# Choice of the pressure for a prescribed mean nearest-neighbour distance of ZnGeN2 (R3m)

Calculations with PBEsol (VASP) are used to find the pressure that brings the mean nearest-neighbour distance of ZnGeN2 (R3m) to 1.856 Å, within 0.002 Å. Calculations are available only at the following settings: 0, 3, 6 and 12 GPa.

The first run, at 0 GPa, gives 1.873 Å.

The result so far is too high. Given that pressure usually brings the atoms closer together, 3 GPa is chosen next and yields 1.864 Å.

The linear estimate is 5.7 GPa. The nearest setting, 6 GPa, is calculated next and gives 1.856 Å.

With this result inside the tolerance, the search concludes after three runs.